I wanted to find which of 13 crystals of space group C2/c that contain oxygen has a minimum direct gap of 4.1 eV, within 0.1 eV, calculating the minimum direct gap for one candidate at a time with r2SCAN in the unnamed plane-wave code. I list the candidates with their mean atomic mass, which was available before the search.

| candidate | mean atomic mass (u) |
|---|---|
| LuTaO4 | 70.0 |
| TiO2 | 26.6 |
| AsO2 | 35.6 |
| BiO2 | 80.3 |
| VAg3O4 | 54.8 |
| SbO2 | 51.3 |
| LiNbO3 | 29.6 |
| MgH2SO5 | 15.4 |
| NaMgBO3 | 17.7 |
| LuBiO4 | 74.7 |
| AgBiO2 | 87.2 |
| NaMgGaO3 | 27.5 |
| NaMgAlO3 | 20.4 |

Among crystals of space group C2/c that contain oxygen, earlier results indicate that a higher mean atomic mass usually comes with a smaller minimum direct gap. This tells me which candidate to try. I started with AgBiO2 and obtained 1.8 eV. The result is below the target. Next came SbO2, with a lower mean atomic mass of 51.3 u, which gave 2.9 eV. To bring the value up, I picked NaMgGaO3, with a lower mean atomic mass (27.5 u), and got 3.1 eV. Since the value falls short of the target, I took MgH2SO5, whose mean atomic mass is lower at 15.4 u. The result was 6.4 eV. A straight line through the last two results puts the target at a mean atomic mass of about 23.8 u. Of the remaining candidates, TiO2 comes nearest (26.6 u), and it gave 4.1 eV. With this result inside the tolerance, I have found the crystal, after five runs.